### Locating a chosen band gap among crystals that contain magnesium

This search looks for a band gap of 4.999 eV, within 0.200 eV, among 10 crystals that contain magnesium. Each candidate is calculated in turn with AM05 in Quantum ESPRESSO. All structures had been relaxed with PBEsol before these calculations.

Each candidate is listed with its known mean atomic mass.

\begin{tabular}{lrr}
\hline
candidate & structure & mean atomic mass (u) \\
\hline
Mg3BeO4 & I-42m & 18.24 \\
Mg4Te3Se & P-6m2 & 69.87 \\
MgCO3 & R-3c & 16.86 \\
Mg2Zn3CdSe6 & P3m1 & 69.25 \\
MgZn2Te3 & I-4m2 & 89.64 \\
MgSiN2 & Pna2\_1 & 20.10 \\
MgSiN2 & I-42d & 20.10 \\
Mg3Se2S & I-4m2 & 43.82 \\
MgHg3Se2S2 & R3m & 106.02 \\
MgSiAsP & R3m & 39.57 \\
\hline
\end{tabular}

Earlier results for crystals that contain magnesium show that a higher mean atomic mass mostly goes with a smaller band gap. This trend guides the choice of candidates.

Our first candidate, MgSiN2 (Pna2_1), yields 4.075 eV. The result undershoots. A lower mean atomic mass should help, so we take MgCO3 (16.86 u). It returns 5.009 eV. It matches 4.999 eV within the tolerance. The search ends after two runs.